The runs below seek the biaxial strain in the (10-10) plane at which WMo (R3) has a density of 14.70 g/cm³, within 0.02 g/cm³. All of them were carried out with MACE-MPA-0 in MACE. Because runs are possible only at -3.6, -2.4, -1.2 and 0 %, any setting outside this list lies beyond what the data set can address.

A first calculation at 0 % returns 14.47 g/cm³.

The value so far was too low, and since stretching a crystal usually lowers its density, the search moved to −1.2 %, which gave 14.57 g/cm³.

According to a linear estimate based on the last two runs, the target is reached at about −2.8 %. The nearest available setting is −2.4 %, where the result is 14.69 g/cm³.

This meets the target of 14.70 g/cm³ within the tolerance, and the search stopped after three runs in total.

For reference, the following table gives each of these runs in the sequence in which they were performed.

```
strain (%)	density (g/cm³)
0	14.47
-1.2	14.57
-2.4	14.69
```